**Finding the thickness of a film with (0001) faces that gives TiNiO3 (R-3) a chosen ionisation energy**

The thickness of a film with (0001) faces is adjusted until the ionisation energy of TiNiO3 (R-3) lies within 0.30 eV of 2.62 eV. Each run uses PBEsol+U as implemented in SIESTA. The crystal structures had been relaxed with PBE before these calculations. The search is restricted to 4.6, 9.2, 13.8 and 18.4 Å, since runs are possible at these settings alone.

The first run, at 9.2 Å, gives 5.76 eV. Since the value is too high and one run gives no direction, the next run is at 4.6 Å. It yields 2.67 eV. This value is within the tolerance. The search ends after two runs.